Out of 12 crystals that contain gallium, the search looks for one with a band gap of 6.46 eV ± 0.20 eV. Each candidate is calculated in turn with mBJ in VASP. The geometries used here were obtained from an earlier relaxation with r2SCAN.

The candidates and their known mean atomic mass are as follows.

| candidate | structure | mean atomic mass (u) |
|---|---|---|
| Al2Ga4P5N | C2 | 42 |
| Al6GaP7 | Cm | 32 |
| AlGaCdS4 | I-4 | 48 |
| YGaO3 | R3c | 41 |
| SrCaTaGaO6 | I-4 | 47 |
| GaO | I4/mmm | 43 |
| Ga2Cd3SnO8 | Cm | 52 |
| Al3Ga3In2N8 | Pm | 39 |
| Ga2SbAs | P-4m2 | 84 |
| GaAgTe2 | I-42d | 108 |
| Ga2HgSe4 | I-4 | 94 |
| GaBO3 | R-3c | 26 |

The search draws on a tendency seen in earlier results for crystals that contain gallium, where those with a higher mean atomic mass mostly have a smaller band gap.

1. The first calculation, for Ga2HgSe4, yields 1.89 eV.
2. Since the result is below target, Al6GaP7 is chosen for its lower mean atomic mass of 32 u. It gives 2.42 eV.
3. This result is too low. A crystal with a lower mean atomic mass is therefore next. This is GaBO3, with a mean atomic mass of 26 u. It gives 6.35 eV.

The search therefore ends with this crystal, having required three runs in total.